Question: at which share of B replaced by C does the volume per atom of Nb3B2 (P4/mbm) reach 12.12 Å³, within 0.03 Å³? Calculations with r2SCAN in VASP 6.6.1 are used to answer it. The settings at which a run can be performed are 0, 25, 50, 75 and 100 %, and no intermediate values are available.

Run 1 is made at 50 %. Result: 12.23 Å³. Too high. A second run at 100 % is needed to see which way the value moves. It gives 12.12 Å³. That lies within the tolerance, so no further run is needed. Total: two runs.